For CdCu2GeTe4 (Fmm2), we search for the share of Cu replaced by Ag that brings the lattice parameter b to 8.906 Å, within 0.010 Å. Each run uses PBEsol in VASP 6.6.1. Only the settings 0, 25, 50, 75 and 100 % are available for a run, and the search stays within them.

The search begins at 50 %, which gives 8.877 Å. The result lies below the target, and one run leaves the direction open. We therefore calculate at 100 % and find 8.954 Å. Drawing a straight line through the last two results, we expect the target at about 69 %. The closest setting we can use is 75 %, which yields 8.902 Å. The search ends here, since the result matches 8.906 Å within the tolerance.